In this example, runs with PBE+D3(BJ) in CP2K 2026.2 are made at different settings of biaxial strain in the (0001) plane until the density of Te (P3_121) lies within 0.01 g/cm³ of 6.49 g/cm³. The admissible settings are 0, +1.2, +2.4 and +3.6 %, and no values between them are computed.

We begin at 0 %, which yields 6.59 g/cm³. The current value is too high, and stretching a crystal usually lowers its density. Accordingly, +2.4 % is chosen next. It gives 6.40 g/cm³.

A linear estimate gives about +1.3 %. The next run uses the nearest available setting, +1.2 %, and yields 6.49 g/cm³. The answer is therefore +1.2 %, which gives 6.49 g/cm³. The search required three runs.

The table below lists all runs described above, in the order in which they were made.

```
strain (%)  density (g/cm³)
0                      6.59
2.4                    6.40
1.2                    6.49
```